The target is a mean nearest-neighbour distance of 1.449 Å for Mg2ZnC3N6 (C2/m), with a tolerance of 0.002 Å, and the setting to be varied is the pressure. The calculations are done with HSEsol in the unnamed code. The calculations are possible at the settings 0, 4, 8 and 16 GPa and at no others.

The search begins at 0 GPa, where the result is 1.457 Å. Pressure usually brings the atoms closer together, as is known from physics. With the current value too high, this fixes the side on which the next setting lies, and 4 GPa was therefore run. Its result was 1.448 Å. This is within the tolerance, and the search ends here after two runs.